This search looks for a crystal with an ionisation energy of 2.933 eV, within 0.080 eV, among 16 films with (11-20) faces that contain phosphorus. The ionisation energy is calculated with LDA in CP2K, one candidate at a time. The structures used here come from a prior relaxation with PBE. Each candidate has a band gap from earlier calculations. These values are collected in the following table.

```
candidate          crystal structure    film  band gap (eV)
Al2SbP(11-20)                    R3m   8.3 Å            0.9
K4ZnP2(11-20)                   R-3m   8.5 Å            0.2
Al2Ga2AsP3(11-20)                R3m   5.9 Å            0.4
GaAlP2(11-20)                   P3m1  11.7 Å            1.4
Ga5As3P2(11-20)                  R3m   6.0 Å            0.4
AlGaPN(11-20)                   P3m1   3.5 Å            2.3
Ga5As4P(11-20)                   R3m   6.0 Å            0.3
Al5SbAs3P(11-20)                 R3m   4.1 Å            1.9
Al3SbAsP(11-20)                 P3m1   8.2 Å            0.9
AlP(11-20)                  wurtzite  11.7 Å            1.8
K2Pb2SbP(11-20)                 P3m1   8.9 Å            0.4
In5Sb2As2P(11-20)                R3m   8.9 Å            0.7
AlGa2P3(11-20)                  P3m1   5.8 Å            0.5
Al2Ga2PN3(11-20)                P3m1   8.3 Å            0.7
Al3InP4(11-20)                  P3m1   9.9 Å            1.6
Ga5As2P3(11-20)                  R3m   4.0 Å            1.7
```

In earlier results for films with (11-20) faces that contain phosphorus, the band gap and the ionisation energy mostly rise together. Candidates with a larger band gap are therefore expected to have a higher ionisation energy. This guides the choice.

The search begins with In5Sb2As2P(11-20), which gives an ionisation energy of 4.956 eV.

The value exceeds the target. A crystal with a smaller band gap is chosen next: K4ZnP2(11-20), at 0.2 eV. It gives 2.988 eV.

This crystal is the one that was looked for. The search ends here.